Screening elastic constants C12 of crystals that contain indium

Using r2SCAN in the unnamed plane-wave code, candidates from 13 crystals that contain indium are calculated one after the other until one has an elastic constant C12 within 4 GPa of 81 GPa.

Known formation energies of the candidates, taken from earlier calculations:

```
candidate           formation energy (eV/atom)
Li2ScInO4 (I-4m2)                        -2.58
AlInCu2O4 (P-3m1)                        -1.70
Ga2InAs2P (P3m1)                         -0.41
AlGa3In2Sb6 (P3m1)                       -0.22
Ti2InGe (P6_3/mmc)                       -0.29
InPd3 (I4/mmm)                           -0.50
YAlGaInO6 (R3)                           -2.73
GaInS3 (R32)                             -0.69
InAs (wurtzite)                          -0.39
ScIn5N6 (P31m)                           -0.39
InCuO2 (P6_3/mmc)                        -1.33
InCuSe2 (I-42d)                          -0.56
GaIn2BiO6 (R3)                           -1.67
```

Previous data on crystals that contain indium link a higher formation energy to a lower elastic constant C12 in most cases, and that steers which candidate comes next.

1. A first calculation on GaIn2BiO6 returns 152 GPa.
2. The result lies above the target, so the search moves to a higher formation energy. Ti2InGe, at -0.29 eV/atom, gives 59 GPa.
3. The two most recent results, joined by a straight line, point to a formation energy of roughly -0.62 eV/atom. InCuSe2, with -0.56 eV/atom, is the nearest remaining candidate, and its calculation gave 52 GPa.
4. This goes the wrong way, with InCuSe2 further from the target than the previous candidate. More than formation energy matters here, and the search carries on. With the value too low, InCuO2 comes next for its lower formation energy of -1.33 eV/atom, and it gives 81 GPa.

That matches the target within tolerance, and the search ends with this crystal.